At what biaxial strain in the (100) plane does LiMgN (Pnma) reach a minimum optical phonon frequency of 168.09 cm⁻¹, to within 0.50 cm⁻¹? To find out, we run PBEsol calculations in VASP at several settings. The settings available for a run are -4.5, -3, -1.5 and 0 %, and nothing in between.

We start at -4.5 % and get 173.46 cm⁻¹.
With the first run at the end of the range already too high, every remaining candidate lies on one side. The workflow picks -1.5 % and obtains 168.44 cm⁻¹.
The result falls within the tolerance, which completes the search.